Search among 17 films with (100) faces for one with an ionisation energy of 4.76 eV, with a tolerance of 0.10 eV. The ionisation energy of each candidate is calculated in turn, with LDA in GPAW.

Previous calculations give these band gaps for the candidates.

| candidate | crystal structure | film | band gap (eV) |
|---|---|---|---|
| Al3AsP2(100) | Imm2 | 3.9 Å | 2.09 |
| SiPbO4(100) | Pmn2_1 | 6.0 Å | 0.38 |
| TiO2(100) | Pbcn | 4.5 Å | 3.07 |
| RbGaF4(100) | I-4m2 | 14.8 Å | 4.63 |
| B3SbAs2(100) | Imm2 | 6.9 Å | 0.35 |
| GaCu2BSe4(100) | I-4 | 10.7 Å | 0.22 |
| SiGe2(100) | Pmn2_1 | 5.9 Å, H-capped | 1.41 |
| ZnO(100) | P4_2/mnm | 8.3 Å | 1.14 |
| ZrHfO4(100) | Pmmn | 7.1 Å | 3.42 |
| ZnGeN2(100) | Pna2_1 | 13.5 Å | 1.09 |
| Sc2SeS2(100) | I-4m2 | 7.5 Å | 0.42 |
| ZnHg4Te5(100) | Imm2 | 4.5 Å | 1.44 |
| SrTiO3(100) | I4/mcm | 5.4 Å | 3.24 |
| NaAg2SbS4(100) | I-42m | 9.1 Å | 0.95 |
| GaInSb2(100) | Pmn2_1 | 6.6 Å | 0.49 |
| Ti2Ni2SiGe(100) | Pmn2_1 | 3.6 Å | 0.15 |
| GaAlP2(100) | Pmn2_1 | 5.8 Å | 1.07 |

For films with (100) faces, past results show a larger band gap usually together with a higher ionisation energy. Candidates are picked accordingly.

1. The search starts with NaAg2SbS4(100), whose ionisation energy comes out at 5.51 eV.
2. With the value too high, Ti2Ni2SiGe(100) comes next for its smaller band gap of 0.15 eV, and it gives 4.73 eV.

Found it. This crystal meets the tolerance after two runs.